Among 10 films that contain indium, one with a surface energy of 0.625 J/m² within 0.040 J/m² is sought. LDA calculations in Quantum ESPRESSO treat one candidate at a time.

Earlier calculations provide the mean nearest-neighbour distance for all candidates, as shown here.

```
candidate           crystal structure    film  mean nearest-neighbour distance (Å)
GaInN2(11-20)                    P3m1   6.6 Å                                 1.92
AlInCu2O4(010)                   C2/m   7.5 Å                                 1.84
InGaZnO4(11-20)                   R3m   4.9 Å                                 1.92
InBP2(11-20)                      R3m   5.4 Å                                 2.06
Sc3AlInN5(110)                   I4mm   8.8 Å                                 2.10
GaIn2As3(100)                   I-4m2   4.2 Å                                 2.48
AlInSbAs(11-20)                  P3m1   6.4 Å                                 2.54
In2Si2O7(110)                    C2/m  10.3 Å                                 1.71
Al3In2As3P2(11-20)                R3m   4.0 Å                                 2.38
InP(110)                  zinc blende   6.2 Å                                 2.51
```

In earlier results for films that contain indium, those whose mean nearest-neighbour distance is larger mostly have a lower surface energy. The selection follows this rule, restricted to films that contain indium.

1. Sc3AlInN5(110) comes first and gives 1.184 J/m².
2. The result exceeds the target. Next is InP(110), whose mean nearest-neighbour distance is larger at 2.51 Å, and it gives 0.837 J/m².
3. The next candidate, AlInSbAs(11-20), has a larger mean nearest-neighbour distance of 2.54 Å and gives 0.529 J/m².

No untried candidate has a mean nearest-neighbour distance between 2.51 Å and 2.54 Å, the interval indicated by the search rule and the results obtained. The search stopped after three runs. Closest value: 0.529 J/m², for AlInSbAs(11-20).